Crystals with the half-Heusler structure: looking for a suitable effective hole mass

To find a crystal with an effective hole mass of 2.204 mₑ (within 0.080 mₑ) among 17 crystals with the half-Heusler structure, I ran LDA calculations in Quantum ESPRESSO 7.5, one candidate after another. The table below gives the band gap for each candidate, taken from earlier calculations.

```
candidate  band gap (eV)
NbCoSi             0.812
ZrPtGe             1.285
HfPdSn             0.435
MgHF               4.095
TaCoSn             1.083
YPtSb              0.433
LiZnAs             0.776
HfPtGe             1.196
TiPdGe             0.752
LaPtSb             0.310
HfPtSn             0.943
ScNiAs             0.500
ZrPdGe             0.731
TiNiSi             0.810
BaHF               3.396
CaHF               4.415
TiNiGe             0.687
```

Past results for crystals with the half-Heusler structure show the band gap and effective hole mass rising together for the most part, with a larger band gap generally meaning a larger effective hole mass. That shaped the order of the search. The first candidate was MgHF, with an effective hole mass of 0.817 mₑ. Being below the target, this pointed towards a larger band gap, so I took CaHF next, with a band gap of 4.415 eV, and got 2.200 mₑ. So this is the crystal in question, and the search ended after two runs.